The task is to find the thickness of a film with (11-20) faces at which CoPdO2 (R-3m) has a mean nearest-neighbour distance of 1.9273 Å, within 0.0010 Å. The runs use MACE-MPA-0 in MACE 0.3.16. The setting must be one of 4.3, 5.7, 7.2 and 8.6 Å, as no other runs are possible.

A first calculation at 7.2 Å yields 1.9215 Å. Too low so far. A second run at 5.7 Å, needed to see the direction, gives 1.9153 Å. Turning around after the wrong step, the run at 8.6 Å gives 1.9270 Å. That result is close enough to the target of 1.9273 Å, and the search stops after three runs.